The task was to find the biaxial strain in the (001) plane that brought the density of Ti3VSi8 (Amm2) to 4.433 g/cm³, within 0.007 g/cm³. Calculations were done with LDA in SIESTA. The search was limited to the settings for which runs were possible, namely -2.4, -1.6, -0.8 and 0 %.

At 0 %, the first result was 4.337 g/cm³.

So far the value had been too low. As stretching a crystal usually lowers its density, the search continued at -1.6 %, where the result was 4.433 g/cm³. The value was within the tolerance, which ended the search.